Biaxial strain in the (0001) plane as a control parameter for the in-plane stress of AlBN2 (R3m)

This section determines the biaxial strain in the (0001) plane at which the in-plane stress of AlBN2 (R3m) equals −5.3 GPa to within 0.9 GPa, using PBEsol calculations in Quantum ESPRESSO 7.5. The set of settings at which runs are possible is limited to -1.6, -0.8, +0.8 and +1.6 %.

A first calculation at +1.6 % gives 8.6 GPa. The current value is too high. It is known that more stretching needs more tensile stress. The search therefore moves to +0.8 %, which yields 4.5 GPa. From a linear estimate based on the last two runs, the target lies at about −1.11 %. The next run is therefore made at −0.8 %, the nearest available setting, and gives −4.8 GPa. The target, −5.3 GPa, is thus reached within the tolerance after three runs.